The aim is to find the pressure at which InBSb2 (P3m1) has a lattice parameter a of 4.04 Å (within 0.01 Å), using PBE calculations carried out with the unnamed plane-wave code. At 0, 1.5, 3 and 4.5 GPa, and at no other setting, runs could be performed.

Starting at 3 GPa, the calculation yields 4.01 Å. It is known that pressure usually shortens the lattice parameters. With the current value too low, 0 GPa is chosen next and yields 4.12 Å. The linear estimate based on the last two runs is about 2.2 GPa. Running at the nearest available setting, 1.5 GPa, yields 4.06 Å. For the neighbouring settings 1.5 GPa and 3 GPa, the results lie on either side of 4.04 Å, yet neither is close enough. The search therefore ends without a match. The nearest result, 4.06 Å, belongs to 1.5 GPa, and a linear estimate puts the target at about 2.1 GPa.